For CoPt3Si3Ge (Pm), a mean nearest-neighbour distance of 2.377 Å is wanted, within 0.001 Å. The biaxial strain in the (010) plane that gives it is found from PBE calculations in VASP. The runs are limited to -2, -1, 0, +1 and +2 %.

A first run at 0 % gives 2.386 Å.

-1 % is chosen next. The reason is that the current value is too high and stretching a crystal usually moves its atoms apart. The run at -1 % gives 2.382 Å.

A straight line through the last two runs reaches the target at about -2.3 %. The nearest available setting is -2 %. It gives 2.377 Å.

This is within the tolerance, and the search ends.

A summary of every run is given in the following table, in the order of calculation.

| strain (%) | mean nearest-neighbour distance (Å) |
|---|---|
| 0 | 2.386 |
| -1 | 2.382 |
| -2 | 2.377 |